### Finding a suitable effective hole mass among crystals of three elements

Among 9 crystals of three elements, the aim was to find one with an effective hole mass of 0.28 mₑ, within 0.06 mₑ. Each candidate was calculated separately with PW91 in GPAW. For each candidate, the minimum direct gap was known from earlier calculations. The values were as follows.

\begin{tabular}{lrr}
\hline
candidate & structure & minimum direct gap (eV) \\
\hline
HfSiC2 & P3m1 & 1.0 \\
GaInO3 & R-3 & 1.7 \\
HfSiC2 & P6\_3mc & 1.1 \\
CsLi3S2 & P-3m1 & 2.9 \\
HfSiO4 & Cmmm & 1.8 \\
Ba2SrO3 & P-3m1 & 2.5 \\
HfGeO4 & Cmmm & 1.4 \\
GaBP2 & P-4m2 & 0.3 \\
HfSnO4 & Cmmm & 2.2 \\
\hline
\end{tabular}

The choice was guided by earlier results for crystals of three elements, in which a larger minimum direct gap was mostly found together with a larger effective hole mass. The search began with HfSiC2 (P6_3mc). Its effective hole mass came out as 0.41 mₑ. Since the result was above the target, I moved to a smaller minimum direct gap and took HfSiC2 (P3m1) (1.0 eV). This gave 0.88 mₑ. Against the rule of thumb, HfSiC2 (P3m1) took the result further from the target. The minimum direct gap was clearly not the only thing that counted, and the search went on. To bring the value down, a candidate with a smaller minimum direct gap was needed. The choice was GaBP2, at 0.3 eV, and its result was 0.26 mₑ. The result was within the tolerance, so this crystal was the one looked for.